# Search among crystals of space group P3m1 for a wanted estimated Vickers hardness

We searched 12 crystals of space group P3m1 for one with an estimated Vickers hardness of 26.3 GPa, within 0.5 GPa, calculating the estimated Vickers hardness of each candidate in turn with GFN1-xTB in tblite 0.8.0.

The table below gives the bulk modulus for each candidate, taken from calculations made earlier.

```
candidate	bulk modulus (GPa)
Ga2InP3	71.10
SiGe3Sn2	64.23
Ga6SbAs2P3	62.83
GeC	160.06
AlIn3P3N	68.29
Al2Ga4SbAs5	59.17
B2PN	217.78
Si3Sn	73.77
Al2Ga4As3P3	58.64
Ga3InAsN3	78.38
Si3Ge2SnC2	98.80
Ga2InBAs4	72.98
```

For crystals of space group P3m1, earlier results had shown that the bulk modulus and the estimated Vickers hardness mostly rose together, with a higher bulk modulus giving a higher estimated Vickers hardness. We relied on this when choosing.

We started with Si3Ge2SnC2, which gave 5.8 GPa.

Since the value was too low, the next candidate had a higher bulk modulus. This was B2PN, with a bulk modulus of 217.78 GPa, and it gave 26.3 GPa.

This was the crystal in question, found after two runs.